**Finding the biaxial strain in the (0001) plane that gives NbCrW2N4 (P3m1) a target volume per atom**

Calculations with PBEsol in the unnamed code are used to find out at which biaxial strain in the (0001) plane the volume per atom of NbCrW2N4 (P3m1) equals 9.528 Å³, to within 0.030 Å³. Calculations are possible at -2, -1, 0, +1 and +2 %. Settings in between these values are not covered.

At 0 %, the first calculation gives 9.653 Å³.
The current result is too high. Since stretching a crystal usually gives it more volume, the next setting is chosen on the side that corrects this, which is -1 %. It gives 9.510 Å³.
The search is complete after two runs, because this value is within the tolerance.
From an interpolation between the calculated runs, the value of exactly 9.528 Å³ corresponds to about -0.87 %.